The question is which of 8 crystals that contain indium has a band gap of 2.0 eV, within 0.1 eV. The band gap is calculated with HSE06 in VASP, for one candidate at a time. Before these calculations, the structures were relaxed with LDA. The following table gives the mean atomic mass of every candidate. This property is known in advance.

```
candidate   structure  mean atomic mass (u)
In4As3P          Amm2                 89.38
GaInBiAs         P3m1                117.11
InP          wurtzite                 72.90
ScZnInO4          R3m                 41.31
Al3In3Sb5P         Cm                 88.77
InTlSe2        I4/mcm                119.29
ScAlGaInO6         R3                 35.25
AlInO3            R3c                 37.96
```

The choice is guided by earlier results. For crystals that contain indium, those with a higher mean atomic mass mostly show a smaller band gap.

The first calculation is for Al3In3Sb5P. Its band gap is 1.4 eV. This is too low. So the next candidate should have a lower mean atomic mass. It is InP, with a mean atomic mass of 72.90 u. It gives 1.7 eV. This falls short of the target. The next crystal, AlInO3, has a lower mean atomic mass of 37.96 u. Its result is 4.3 eV. This lies above the target. A crystal with a higher mean atomic mass is tried next: ScZnInO4, at 41.31 u. The result is 3.6 eV. The wanted mean atomic mass lies between 41.31 u and 72.90 u, judging by the results and the rule that guided the search. No untried candidate falls in this range. The search therefore ends here, after four runs. The closest value was 1.7 eV, for InP.